## Finding a crystal with a given minimum direct gap among crystals that contain nitrogen

Among 11 crystals that contain nitrogen, we look for one with a minimum direct gap of 1.1 eV ± 0.1 eV. Candidates are calculated one by one with PBE in GPAW 26.7.0. Structure relaxation had been done beforehand with r2SCAN. The mean atomic mass of each candidate is known in advance and given below.

\begin{tabular}{lr}
\hline
candidate & mean atomic mass (u) \\
\hline
AlGa2BN4 (Pm) & 29.2 \\
Mg3Si2Ge2SnN8 (P1) & 31.6 \\
Sc2AlBN4 (Pm) & 23.0 \\
B2PN (P3m1) & 16.7 \\
YSc2Al3N6 (Amm2) & 28.7 \\
NaNO2 (Imm2) & 17.2 \\
LiNO3 (R-3c) & 13.8 \\
BNO4 (P3\_121) & 14.8 \\
InB2PN2 (P3m1) & 32.6 \\
YScBN3 (Imm2) & 31.1 \\
YScGaN3 (Imm2) & 40.9 \\
\hline
\end{tabular}

In earlier results on crystals that contain nitrogen, the minimum direct gap was mostly smaller for those with a higher mean atomic mass. This trend guides the choice. The search starts with Sc2AlBN4, which yields 0.5 eV. The last result is below the target, so B2PN follows, whose mean atomic mass of 16.7 u is lower. It yields 1.1 eV. The result meets the target, so this crystal ends the search.